# Tuning the volume per atom of GaInTeSe (Fmmm) through the strain along [010] under uniaxial stress

The aim of this part of the work was to locate the strain along [010] under uniaxial stress for which the volume per atom of GaInTeSe (Fmmm) equals 27.33 Å³ within a tolerance of 0.02 Å³. The calculations were carried out with PBEsol in CP2K 2026.2. Since runs are possible only at -0.75, 0, +0.75 and +1.5 %, the answer is restricted to these values.

The first calculation, at +0.75 %, gives 27.21 Å³. It is known that stretching a crystal usually gives it more volume. As the current result was too low, this pointed to +1.5 % as the next setting, and the run there gave 27.33 Å³. The result is thus within the tolerance, and the search concluded after two runs in total.